A crystal with a formation energy of -0.50 eV/atom, within 0.10 eV/atom, was sought among 11 crystals of space group Cm. The formation energy was calculated for one candidate after another with PBEsol in VASP 6.6.1. From earlier calculations, the following values of mean nearest-neighbour distance are available for the candidates:

```
candidate      mean nearest-neighbour distance (Å)
Y2HfSiO7                                     1.851
TiNbCN                                       2.140
TaInBiSbO8                                   2.008
AlGaIn4Sb4As2                                2.613
CaMg2CdO4                                    2.027
ZrHf3O8                                      2.050
Al5InAs2P4                                   2.399
Al5GaSbAs3P2                                 2.425
TiSn3Se4S4                                   2.536
TaVCdO6                                      1.851
Si7Sn9                                       2.564
```

The candidates were chosen with the help of earlier results for crystals of space group Cm, in which a larger mean nearest-neighbour distance mostly goes together with a higher formation energy.

For ZrHf3O8, the first candidate, the formation energy came out as -3.62 eV/atom.

Too low a result was obtained, and the next candidate, AlGaIn4Sb4As2, was picked for its larger mean nearest-neighbour distance of 2.613 Å. Its result is -0.12 eV/atom.

From a straight line through the last two results, a mean nearest-neighbour distance of about 2.552 Å would be needed. Si7Sn9, with 2.564 Å, is the closest of those left and gave 0.14 eV/atom.

The rule of thumb did not hold for Si7Sn9: its result lies further from the target. So more than the mean nearest-neighbour distance counts, and further candidates were calculated. To bring the result down, Al5GaSbAs3P2 was taken next, as its mean nearest-neighbour distance of 2.425 Å is smaller. It gave -0.36 eV/atom.

The last two results, joined by a straight line, reach the target at a mean nearest-neighbour distance of about 2.386 Å. The candidate nearest to this, Al5InAs2P4 (2.399 Å), gave -0.45 eV/atom.

This crystal is therefore the one that was looked for, and the search was ended there.